# Finding a crystal with a chosen effective electron mass among crystals that contain indium

Among 11 crystals that contain indium, we look for an effective electron mass of 0.357 mₑ. Anything within 0.010 mₑ will do. The effective electron mass comes from r2SCAN calculations in VASP, done for one candidate after another. Before we start, here is the minimum direct gap of each candidate, taken from earlier calculations.

```
candidate,structure,minimum direct gap (eV)
GaInN2,P-4m2,0.64
ScInCu2S4,P222_1,1.23
GaInN2,Pmn2_1,0.65
Sc2In2N3F3,C2,2.38
AlIn4SbAs4,Cm,0.38
GaInBN3,Imm2,1.41
AlIn2As3,Pm,0.76
ScIn2N3,Cmc2_1,2.03
InPS4,I-4,2.95
In4Te5S,Cm,0.97
YSc2InN4,Cmmm,1.16
```

We can use a trend seen in crystals that contain indium. Those with a larger minimum direct gap mostly have a larger effective electron mass.

We start with AlIn2As3. The result is 0.057 mₑ. With the result below the target, the search moved to ScIn2N3, whose minimum direct gap is larger at 2.03 eV, and obtained 0.359 mₑ. So this is the crystal that matches the target of 0.357 mₑ. The search ends.